## A wanted mean nearest-neighbour distance among crystals of space group Cmcm

Here 10 crystals of space group Cmcm are searched for a mean nearest-neighbour distance of 2.72 Å, within 0.04 Å. r2SCAN runs in the unnamed plane-wave code take them one after another. Candidates with their known mean atomic mass:

| candidate | mean atomic mass (u) |
|---|---|
| Cs2PbO3 | 86.84 |
| BaZnSO | 62.69 |
| CaSeO4 | 30.51 |
| GdYCuO4 | 53.39 |
| Hf3Ni2Si3 | 92.14 |
| BaAsF | 77.08 |
| KSn | 78.90 |
| YSi | 58.50 |
| AgC2N3 | 28.99 |
| AlCu2 | 51.36 |

Earlier results for crystals of space group Cmcm show that a higher mean atomic mass mostly goes with a larger mean nearest-neighbour distance. This guides the choice. The first candidate is AlCu2. Its mean nearest-neighbour distance comes out as 2.53 Å. Below target, so YSi is chosen for its higher mean atomic mass of 58.50 u. It yields 2.73 Å. The search ends here, after two runs. This crystal is the one sought.